# Finding a target density among crystals that contain germanium

Question: which of 12 crystals that contain germanium has a density of 7.29 g/cm³, within 0.40 g/cm³? Method: PBEsol in the unnamed code, one candidate per run. Each candidate is listed below with its mean atomic mass, which is already known.

| candidate | mean atomic mass (u) |
|---|---|
| Sr2TiGeO6 (Fm-3m) | 39.17 |
| Au8GePb3 (P-4m2) | 189.17 |
| W2Si3Ge (P4mm) | 87.43 |
| TiMoGe (R3m) | 72.15 |
| Sc2SiGeO7 (Cm) | 27.51 |
| Au4GePb (I-4m2) | 177.95 |
| BeCu2GeTe4 (I-4) | 89.89 |
| TiNiGe (Pnma) | 59.73 |
| Sc2GeTe2S2 (Imm2) | 68.84 |
| GePb2C (R3m) | 124.76 |
| GeSn2Te2Se2 (C2/m) | 103.31 |
| Si3Ge5 (P3m1) | 55.93 |

For crystals that contain germanium, the mean atomic mass and the density mostly rise together. Earlier results show this. The choice of the next candidate follows it.

1. The search starts with Sr2TiGeO6. The result is 5.73 g/cm³.
2. Too low. TiNiGe is chosen next for its higher mean atomic mass of 59.73 u. The result is 7.35 g/cm³.

That is close enough to 7.29 g/cm³. This crystal is the one looked for.